Nb5Ge3 (I4/mcm): volume per atom against biaxial strain in the (001) plane

The biaxial strain in the (001) plane giving Nb5Ge3 (I4/mcm) a volume per atom of 16.68 Å³ (within 0.03 Å³) is sought. Each run uses MACE-MPA-0 in MACE. Runs are available only at -2, -1, 0, +1 and +2 %.

Initial setting -2 %, result 16.51 Å³. Because stretching a crystal usually gives it more volume, a value that is too low calls for a step toward -1 %. Run at -1 %: 16.68 Å³. That meets the tolerance. No further runs needed.